Which of 15 crystals that contain oxygen has a minimum direct gap of 4.61 eV, within 0.20 eV? We calculated the minimum direct gap with MS2 in VASP, one candidate at a time. These calculations were performed on structures relaxed earlier with PBEsol. For all candidates, the mean atomic mass is known in advance, as listed below.

| candidate | mean atomic mass (u) |
|---|---|
| Ce2HfO6 (P-3m1) | 62 |
| SiGeO4 (P6_3mc) | 27 |
| SiO2 (P3_221) | 20 |
| PbTiO3 (cubic perovskite) | 61 |
| SnO2 (P3_221) | 50 |
| BaSrCu4O4 (I-4m2) | 54 |
| CaSnO3 (R-3) | 41 |
| Sr2ZrO4 (I4/mmm) | 47 |
| AlGaO3 (R3c) | 29 |
| KYHf2O6 (P4/mmm) | 58 |
| CaMoO4 (I4_1/a) | 33 |
| SiO2 (P1) | 20 |
| ScTaO4 (P2_1) | 48 |
| ScTaO4 (P-4m2) | 48 |
| YGa2InO6 (P-3m1) | 44 |

Earlier results establish a tendency within crystals that contain oxygen: those with a higher mean atomic mass mostly have a smaller minimum direct gap. The candidates were chosen with this in mind.

1. We began with CaSnO3, for which the minimum direct gap is 3.68 eV.
2. The value lies below the target. The next candidate, CaMoO4, has a lower mean atomic mass of 33 u and gives 3.61 eV.
3. The outcome for CaMoO4 does not follow the rule of thumb, suggesting that the mean atomic mass accounts for only part of the variation. With the value below the target, the search moved to SiO2 (P3_221), a crystal with a lower mean atomic mass (20 u), which gives 6.50 eV.
4. Fitting a straight line to the last two points, the target corresponds to a mean atomic mass near 29 u. AlGaO3, at 29 u, is the nearest candidate left and yields 4.28 eV.
5. Linear estimation from the two most recent results points to a mean atomic mass of about 28 u. Among the remaining crystals, SiGeO4, with 27 u, is closest and gave 4.70 eV.

This agrees with the target of 4.61 eV within the tolerance, so this crystal is the one sought, identified after five runs.